Using PET-OMAD-S in UPET, the Debye temperature is calculated for one candidate after another, in order to find which of 13 crystals that contain antimony reaches 220.7 K within 6.0 K.

The candidates are listed below together with their known mean atomic mass.

| candidate | mean atomic mass (u) |
|---|---|
| Ga3Sb2As (P3m1) | 87.94 |
| In3SbAsP (Cm) | 95.35 |
| Ca6Sb3Br2Cl (P31m) | 66.75 |
| AlGa2In2Sb5 (C222) | 100.49 |
| AlGaSbP (Pmm2) | 62.36 |
| Sr3Zn6SbAs5 (P31m) | 76.77 |
| Al2Ga2In4Sb3As5 (Cm) | 87.04 |
| Ga2SbAs (P3m1) | 84.03 |
| TaSbO5 (Pm) | 54.67 |
| LiMgSb (half-Heusler) | 51.00 |
| Ga4SbAsP2 (Pm) | 67.19 |
| Ga7Sb3As2P2 (P1) | 76.08 |
| Sb4Te3Se3 (C2/m) | 110.68 |

Among crystals that contain antimony, the Debye temperature has in earlier results mostly fallen as the mean atomic mass rises, and the search is guided accordingly. The first candidate is Al2Ga2In4Sb3As5, whose Debye temperature comes out as 244.4 K. Since the value is too high, a candidate with a higher mean atomic mass is chosen, namely In3SbAsP (95.35 u). The calculation gives 227.7 K. The last two results, joined by a straight line, point to a mean atomic mass of about 98.83 u. The nearest candidate left is AlGa2In2Sb5 (100.49 u), which gives 219.0 K. The search is thus complete: this crystal meets the requirement within the tolerance.